Using r2SCAN+D4 in VASP, we go through 15 crystals of three elements one at a time, looking for a minimum optical phonon frequency of 120 cm⁻¹ within 4 cm⁻¹.

We start from the known mean atomic mass of each candidate:

| candidate | mean atomic mass (u) |
|---|---|
| GaInAs2 (P-4m2) | 83.6 |
| AgHF2 (R-3m) | 36.7 |
| Ga2AsP (P-4m2) | 61.3 |
| GaAlAs2 (P-4m2) | 61.6 |
| In2AsP (P3m1) | 83.9 |
| InB3Sb4 (P-43m) | 79.3 |
| MgHgO2 (P3m1) | 64.2 |
| K2IBr (P4/mmm) | 71.2 |
| GaInSb2 (P3m1) | 107.0 |
| CsCdSb (P4/nmm) | 122.4 |
| CdH2O2 (P-3m1) | 29.3 |
| CsKTe (half-Heusler) | 99.9 |
| In2AsP (P-4m2) | 83.9 |
| Ga2AsP (P3m1) | 61.3 |
| MgHgTe2 (P3m1) | 120.0 |

The choice is guided by earlier results for crystals of three elements, in which those with a higher mean atomic mass mostly have a lower minimum optical phonon frequency.

The first candidate, CsKTe, comes out at 77 cm⁻¹.

That is too low, so next we take a crystal with a lower mean atomic mass: InB3Sb4, whose mean atomic mass is 79.3 u. It gives 75 cm⁻¹.

The result for InB3Sb4 moved away from the target, against the rule of thumb, so the mean atomic mass is not all that counts. We carry on with the search. Since the result is below the target, we pick Ga2AsP (P3m1), with a lower mean atomic mass of 61.3 u. Result: 97 cm⁻¹.

The last two results, joined by a straight line, suggest a mean atomic mass of about 42.5 u. Nearest among the rest is AgHF2 with 36.7 u, and it comes out at 118 cm⁻¹.

This crystal meets the target, and we stop after four runs.